For Si3N4 (P31c), the goal is a band gap of 7.09 eV within 0.03 eV, and the biaxial strain in the (0001) plane that gives it is sought through PBE0@PBE calculations in GPAW. The crystal structures had been relaxed with PBEsol before these calculations. The available settings were limited to -2.4, -1.6, -0.8 and 0 %.

The first run, at -2.4 %, gives 7.29 eV.

With the first setting already at the limit of the range and its result too high, every remaining candidate lies on one side. Next in line is -0.8 %, with a result of 6.99 eV.

The last two runs, joined by a straight line, point to about -1.33 %. The run is made at -1.6 %, the nearest available setting, with a result of 7.14 eV.

Since the target of 7.09 eV falls between the results for -1.6 % and -0.8 %, and no setting lies between these two, no run can meet the tolerance. Setting -1.6 % gives the closest value, 7.14 eV. Interpolating linearly, the target would be reached at about -1.33 %.